To find the pressure that gives AlN (wurtzite) a minimum direct gap of 5.72 eV (within 0.01 eV), I ran ABINIT with G0W0@PBE at several settings. The structures were relaxed with PBEsol before these calculations. The calculations can only be done at 0, 1.5, 3, 4.5 and 6 GPa, so those are the values to pick from.

The first run, at 0 GPa, gave 5.65 eV. My first run was at an end of the range. The value came out too low. That leaves settings on one side only, so I moved to 3 GPa. It gives 5.79 eV. Drawing a straight line through the last two points gives about 1.5 GPa. The closest I could run was 1.5 GPa, which gave 5.72 eV. This lies within the tolerance of the target. The search took three runs.

This table sums up the runs above, in order.

| pressure (GPa) | minimum direct gap (eV) |
|---|---|
| 0 | 5.65 |
| 3 | 5.79 |
| 1.5 | 5.72 |